Adjustment of the share of Ni replaced by Pd to reach a chosen density for YAlNi (P-62m)

At what share of Ni replaced by Pd does the density of YAlNi (P-62m) reach 5.267 g/cm³, to within 0.040 g/cm³? This is answered with a series of MACE-MPA-0 calculations in MACE 0.3.16. No intermediate settings are available, as runs are limited to 0, 33.3, 66.7 and 100 %.

We start at 33.3 %, which gives 5.510 g/cm³.

The value is above the target. With only one point, the direction is not yet known, so the next run is at 100 %, giving 6.008 g/cm³.

The last two runs, joined by a straight line, point to about 1 %. Running at the nearest available setting, 0 %, gives 5.265 g/cm³.

The result is close enough to 5.267 g/cm³, and the search stops here after three runs.